**Results of the formation energy search over crystals of space group Pmm2 that contain sulfur**

The question was which of 14 crystals of space group Pmm2 that contain sulfur has a formation energy of -0.315 eV/atom, within 0.020 eV/atom. I calculated the formation energy one candidate at a time with PBE+D3(BJ) in GPAW 26.7.0.

From calculations done before, the mean nearest-neighbour distance of each candidate is as follows:

| candidate | mean nearest-neighbour distance (Å) |
|---|---|
| VW3S8 | 2.383 |
| NbReSn2S8 | 2.460 |
| HfVW2S8 | 2.408 |
| NbReWSnS8 | 2.442 |
| NbWSe2S2 | 2.483 |
| ZrMo3S8 | 2.423 |
| TaW3S8 | 2.416 |
| NbW3S8 | 2.413 |
| W2SeS3 | 2.427 |
| TiSiS2 | 2.447 |
| NbWSeS3 | 2.437 |
| Mo2SeS3 | 2.419 |
| NbMoSn2S8 | 2.472 |
| AlAuSeS | 2.521 |

To choose, I relied on what earlier results show for crystals of space group Pmm2 that contain sulfur: where the mean nearest-neighbour distance is larger, the formation energy is mostly higher too. I started with ZrMo3S8, which gave -1.061 eV/atom. To bring the value up, I chose AlAuSeS, with a larger mean nearest-neighbour distance of 2.521 Å, and it gave -0.301 eV/atom. That puts it within the tolerance, so I stopped the search with this crystal.